**Search over share of Nb replaced by Ta for a given volume per atom of Hf2Nb3CN4 (Cm)**

The question is which share of Nb replaced by Ta brings the volume per atom of Hf2Nb3CN4 (Cm) to 11.377 Å³, with a tolerance of 0.010 Å³. It is answered with PET-OMat-S calculations in UPET. Results can be obtained for 0, 33.3, 66.7 and 100 %, and for no setting in between or beyond.

At 0 %, the first calculation gives 11.498 Å³. The first run used the setting at one end of the range. Its value was too high. Only settings on one side are left, so 66.7 % is next. It gives 11.382 Å³. With this result the target of 11.377 Å³ is met within the tolerance, after two runs in total.